At which pressure does the volume per atom of AlB3N4 (Pmm2) come to 9.245 Å³, within 0.040 Å³? Calculations with PBE+D3(BJ), run in VASP 6.6.1, are used to answer this. Only the settings 0, 1.5, 3 and 4.5 GPa can be used for runs.

First, 0 GPa is tried, giving 9.915 Å³. The value so far is too high. Since pressure lowers the volume per atom, 1.5 GPa was run next. It gave 9.525 Å³. A linear estimate from the last two runs puts the target near 2.6 GPa. The closest setting available is 3 GPa, which gives 9.243 Å³. This is close enough to the target. The search was completed in three runs.